A target effective hole mass among crystals that contain mercury

Which of 11 crystals that contain mercury has an effective hole mass of 0.209 mₑ, within 0.020 mₑ? We calculate the effective hole mass for one candidate at a time with GLLB-SC in GPAW. The geometries come from an earlier relaxation with r2SCAN.

We already know the band gaps from earlier calculations. They are:

```
candidate          band gap (eV)
MgCd3HgSe5 (Cm)              1.4
CdHg5S6 (P1)                 2.3
Cd5HgSeS5 (Cm)               1.7
Zn3HgSe4 (P3m1)              0.9
Zn2CdHg2PbS6 (P1)            1.5
Zn3HgS4 (P3m1)               1.9
Cd5HgS6 (Cm)                 1.8
Cd5HgS6 (P3m1)               1.7
ZnCd2HgS4 (Pm)               1.8
Zn3HgTe4 (P3m1)              0.8
ZnHgSeS (P3m1)               0.9
```

Among crystals that contain mercury, those with a larger band gap mostly have a larger effective hole mass, according to earlier results. The search follows this.

The first candidate is ZnCd2HgS4. Its effective hole mass comes out as 0.411 mₑ. The value is too high. Next comes Zn2CdHg2PbS6, whose band gap is smaller, at 1.5 eV. It gives 0.650 mₑ. The rule of thumb failed for Zn2CdHg2PbS6. Its result is further from the target, so band gap is not the whole story. The search continues. Since the value is too high, the next candidate has a smaller band gap. That is ZnHgSeS, with 0.9 eV. Its result is 0.210 mₑ. So this crystal is the one. The search took three runs.